In-plane stress of AlGa3SbP3 (P3m1) as a function of biaxial strain in the (10-10) plane

The aim is to find the biaxial strain in the (10-10) plane at which the in-plane stress of AlGa3SbP3 (P3m1) reaches 3.72 GPa, within 0.40 GPa. This is determined by calculations with PET-OMAD-S+D3(BJ) in UPET. The set of admissible settings is restricted to -3, -1.5, +1.5 and +3 %.

The search begins at -3 %, where the result is -4.19 GPa. At this stage the result is too low. It is known that more stretching needs more tensile stress. The search therefore moves to +1.5 %, where the calculated value is 2.05 GPa. The straight line through the two latest results crosses the target at about +2.7 %. Accordingly, the next run is made at +3 %, the closest available setting. It gives 3.97 GPa. As this lies within the tolerance, the search terminates here.

The runs described above are listed below in the order in which they were performed.

<table>
<tr><th>strain (%)</th><th>in-plane stress (GPa)</th></tr>
<tr><td>-3</td><td>-4.19</td></tr>
<tr><td>1.5</td><td>2.05</td></tr>
<tr><td>3</td><td>3.97</td></tr>
</table>